The target was an electron affinity of 2.7 eV, with a tolerance of 0.1 eV, and the candidates were 12 films that contain carbon. Each run used PBE in CP2K 2026.2 and covered a single candidate. Before the search, we gathered the band gap of each candidate from earlier calculations:

\begin{tabular}{lrrr}
\hline
candidate & crystal structure & film & band gap (eV) \\
\hline
Ge3C(11-20) & R3m & 3.7 Å & 0.49 \\
Si5Ge2C(100) & I-4 & 13.2 Å & 0.43 \\
SnGeSiC(11-20) & P3m1 & 7.5 Å & 0.18 \\
Si5SnC2(010) & Cm & 3.6 Å & 0.85 \\
K3Ca3Se2C3O7F3(11-20) & – & 8 Å, Se at the surface & 2.67 \\
Si2Ge2SnC(010) & Cm & 3.7 Å & 0.74 \\
HfSiC2(11-20) & P3m1 & 6.6 Å & 1.04 \\
GeSiC2(110) & I-42d & 7.9 Å, H-capped & 2.32 \\
SiSn2C(11-20) & P3m1 & 3.9 Å & 0.27 \\
LiBC5(010) & Amm2 & 11.5 Å & 0.32 \\
SrHfCO(11-20) & R3m & 3.4 Å & 0.70 \\
In2CO(11-20) & P3m1 & 3.7 Å & 0.36 \\
\hline
\end{tabular}

Among films that contain carbon, earlier results showed that the electron affinity was mostly smaller where the band gap was larger. The search followed this trend. The search started with SnGeSiC(11-20). Its electron affinity was 4.4 eV. Since the last result was too high, a candidate with a larger band gap was taken. For HfSiC2(11-20) (1.04 eV), 2.8 eV was obtained. The value was close enough to 2.7 eV, and the search stopped with this crystal.